At which pressure does the volume per atom of SiGe2C (P3m1) reach 15.64 Å³, within 0.10 Å³? This is determined here through PET-OMat-S calculations in UPET. Only the settings 0, 4, 8, 12 and 16 GPa are accessible to the calculations.

The first run, at 0 GPa, gives 18.32 Å³. At this stage the result is too high. It is known that pressure lowers the volume per atom. The search therefore moves to 8 GPa, where the value is 16.72 Å³.

From the last two runs, a linear estimate puts the target at approximately 13.4 GPa. The nearest setting that can be used is 12 GPa, which gives 16.13 Å³. A straight line through the last two runs reaches the target at about 15.3 GPa. The nearest available setting, 16 GPa, gives 15.62 Å³. This meets the target within the tolerance. The search concludes after four runs.